## Band gap of ZnSe (zinc blende) as a function of share of Se replaced by S

For ZnSe (zinc blende), the band gap is to be brought to 1.635 eV, within 0.050 eV, by choice of share of Se replaced by S. Each run is a calculation with PBE in Quantum ESPRESSO. Admissible settings: 0, 25, 50, 75 and 100 %. No intermediate values can be computed.

The search begins at 100 %, where the value is 2.017 eV. The first run, made at the end of the available range, gave too high a value. This leaves the settings on one side only. Of these, 75 % is next, and it yields 1.734 eV. The value moved toward the target but did not reach it. Going further, to 50 %, gives 1.487 eV. Result: no setting is within the tolerance. The target 1.635 eV is bracketed by the neighbours 50 % and 75 %, but both miss it. Closest: 75 %, with 1.734 eV. Linear estimate for the target: about 65 %.